**Searching among crystals that contain oxygen for a prescribed minimum direct gap**

Among 11 crystals that contain oxygen, a crystal with a minimum direct gap of 1.446 eV within 0.040 eV is sought. The candidates are calculated one after another with SCAN in GPAW 26.7.0. The geometries used here had been obtained beforehand by relaxation with rev-vdW-DF2. The following table gives the mean atomic mass of every candidate, which is known in advance.

| candidate | structure | mean atomic mass (u) |
|---|---|---|
| CaSnO2 | P4mm | 47.7 |
| Ge4S3O | Pm | 50.3 |
| SnPbO2 | P4mm | 89.5 |
| Ga2Ge2O5 | P-3m1 | 40.5 |
| SnPb3O4 | I4mm | 100.5 |
| ZnPbO2 | P4mm | 76.1 |
| BaSnO2 | P4mm | 72.0 |
| SrSnO2 | P4mm | 59.6 |
| GeSnO2 | P4mm | 55.8 |
| WMoO6 | Amm2 | 47.0 |
| SnO | P4/nmm | 67.4 |

In earlier results for crystals that contain oxygen, crystals with a higher mean atomic mass were mostly found to have a larger minimum direct gap, and this was taken into account in choosing the next candidate.

Calculation of SnPbO2 as the first candidate yields 2.076 eV. The result lies above the target. Accordingly, SrSnO2, whose mean atomic mass of 59.6 u is lower, is calculated next and gives 1.460 eV. This crystal meets the target within the tolerance and is thus the one being looked for.